The question is which pressure brings the mean nearest-neighbour distance of TaAlGe2O6 (P4/mmm) to 1.9589 Å, within 0.0030 Å. Calculations with PBEsol in GPAW answer it. The set of possible settings is limited to 0, 5, 10 and 20 GPa.

First setting: 0 GPa. Result: 2.0133 Å. So far the result is too high. Since pressure usually brings the atoms closer together, the next setting is 5 GPa. It gave 1.9972 Å. A straight line through the last two results points to roughly 16.9 GPa. The next run uses 20 GPa, the nearest setting. It yields 1.9576 Å. This is close enough to 1.9589 Å. The search is complete.